### Lattice parameter a of CoSn2 (I4/mcm) as a function of share of Sn replaced by Pb

Calculations with PBEsol in the unnamed plane-wave code were used to find the share of Sn replaced by Pb giving CoSn2 (I4/mcm) a lattice parameter a of 6.49 Å, within 0.01 Å. No runs were possible between or beyond the listed settings, which were 0, 25, 50, 75 and 100 %.

The run at 0 % came first and gave 6.28 Å. After the first run at an extreme setting gave a value that was too low, the search was limited to settings on one side. The result for 50 % was 6.42 Å. A straight line through the last two runs reached the target at about 75 %. The nearest setting available, 75 %, gave 6.49 Å. With this the target was reached within the tolerance. The search took three runs in total.

All runs described above are listed below in the order in which they were made.

| share replaced (%) | a (Å) |
|---|---|
| 0 | 6.28 |
| 50 | 6.42 |
| 75 | 6.49 |